# Adjustment of strain along [100] under uniaxial stress to obtain a given volume per atom in Al3FeCo2Ni2 (I4mm)

Calculations with MACE-MPA-0 in MACE are used to identify the strain along [100] under uniaxial stress that brings the volume per atom of Al3FeCo2Ni2 (I4mm) to 11.93 Å³, within 0.01 Å³. Only the settings -0.8, 0, +0.8 and +1.6 % are accessible to calculation.

The first run, at 0 %, gives 11.86 Å³.

The result so far is too low. The relation that stretching a crystal usually gives it more volume determines the side on which the search continues, and the calculation at +0.8 % yields 11.89 Å³.

The last two runs, joined by a straight line, indicate the target at roughly +1.87 %. The closest setting that can be used is +1.6 %, where the result is 11.93 Å³.

This value lies within the tolerance, and the search concludes.